Data on BaWO4 (I4_1/a): volume per atom versus biaxial strain in the (001) plane

The search described below seeks the biaxial strain in the (001) plane at which BaWO4 (I4_1/a) has a volume per atom of 16.508 Å³, within 0.020 Å³, with every run done with PBEsol in Quantum ESPRESSO. Runs are available at -2.25, -1.5, -0.75 and 0 % and at no other settings, which means the setting in question can only be one of these.

Starting at 0 %, the calculation gives 16.562 Å³. It is known that stretching a crystal usually gives it more volume. With the current value too high, this pointed the search toward −1.5 %, and the run there gave 16.337 Å³. The runs at −1.5 % and 0 % fall on either side of the target, and a run at −0.75 %, between them, gives 16.448 Å³. No available setting met the tolerance. The target 16.508 Å³ lies between the results for −0.75 % and 0 %, which are neighbours among the settings, but neither came close enough. The nearer of the two is 0 %, at 16.562 Å³, and a straight line between the two results reaches the target at about −0.36 %.